The task is set for Si3Ge4Sn3 (Cm). At which biaxial strain in the (100) plane does its density come to 4.585 g/cm³, within 0.010 g/cm³? Calculations with PBE in VASP are used to answer this. No settings other than -1.6, -0.8, 0, +0.8 and +1.6 % can be used for the runs.

The first run is made at 0 %. It gives 4.636 g/cm³. +1.6 % is chosen next. The reason is that the current value is too high and stretching a crystal usually lowers its density. The run at +1.6 % gives 4.528 g/cm³.

The target is placed at about +0.76 % by a straight line through the last two runs. The run at +0.8 %, the nearest setting, gives 4.581 g/cm³. This lies within the tolerance of the target. The search is finished after three runs.